### Searching among crystals that contain antimony for a chosen density of states near the Fermi level

Here we search 12 crystals that contain antimony for a density of states near the Fermi level of 1.08 states/eV per atom, allowing 0.03 states/eV per atom. The calculations use PBEsol in GPAW and treat one candidate at a time.

Before starting, it helps to recall the mean nearest-neighbour distance of the candidates, known from earlier calculations:

| candidate | structure | mean nearest-neighbour distance (Å) |
|---|---|---|
| AlInAu2Sb4 | P222 | 2.80 |
| InNi2AuSb | P3m1 | 2.58 |
| Rb2SbCl6 | Fm-3m | 2.74 |
| CsHfSb | P4/nmm | 3.18 |
| ScPb2SbS6 | Fm-3m | 2.64 |
| BiSb6 | C2/m | 3.06 |
| TiSb | NiAs type | 2.77 |
| AlSb | I4_1/amd | 2.87 |
| AlBSbAs | Pmm2 | 2.28 |
| ZnSbAsO | P4/nmm | 2.40 |
| GaSnSbS4 | I-4m2 | 2.57 |
| InBSb2 | P3m1 | 2.42 |

For crystals that contain antimony, earlier results suggest a simple trend: the mean nearest-neighbour distance and the density of states near the Fermi level tend to rise together, so a larger mean nearest-neighbour distance mostly means a higher density of states near the Fermi level. We let this trend guide the search.

The first candidate is AlSb, and its density of states near the Fermi level comes out as 0.52 states/eV per atom. That lies below the target, so we look for a larger mean nearest-neighbour distance. The choice is CsHfSb, whose mean nearest-neighbour distance is 3.18 Å, and the result is 1.06 states/eV per atom. Since this falls within the tolerance, this crystal is the answer, found after two runs.